The search looked for a density of 4.438 g/cm³, within 0.200 g/cm³, among 17 crystals that contain sulfur. Each candidate was calculated in turn in VASP 6.6.1 at the PBE+D3(BJ) level. Below, the already known mean atomic mass is listed for every candidate.

```
candidate   structure  mean atomic mass (u)
TaMoS4            R3m                 67.52
TaReW2S8         Pmm2                 82.61
NbWTeS3          P3m1                 83.42
Mo4Se3S5         P3m1                 65.08
TaReSe2S2        P3m1                 98.20
TaMoSe2S2        P3m1                 83.16
Na2Al2Se3S       P3m1                 46.11
CdSCl          P2_1/m                 59.97
Cu2TeSe2S2       Fmm2                 68.11
ScNbSe2S2        P3m1                 59.99
W4Se3S5            P1                 94.38
Zr2TeS3          P3m1                 67.70
Ga4In4Se7S       P3m1                 82.69
Zr5Se2S8        P-3m1                 58.04
HfSeS             R3m                 96.51
PtSO           P4/nmm                 81.05
Bi2S            P-3m1                150.01
```

Among crystals that contain sulfur, a higher mean atomic mass had mostly gone with a higher density in earlier results. The choice was guided by this.

The first candidate was PtSO, whose density came out as 10.695 g/cm³.

The result was too high, so a crystal with a lower mean atomic mass was taken next: Na2Al2Se3S, whose mean atomic mass is 46.11 u. It gave 3.158 g/cm³.

Taking a linear estimate through the two latest results, the target corresponded to a mean atomic mass of about 52.04 u. Zr5Se2S8 came nearest with 58.04 u and gave 4.322 g/cm³.

With this result the crystal sought was found, and no further candidates were calculated.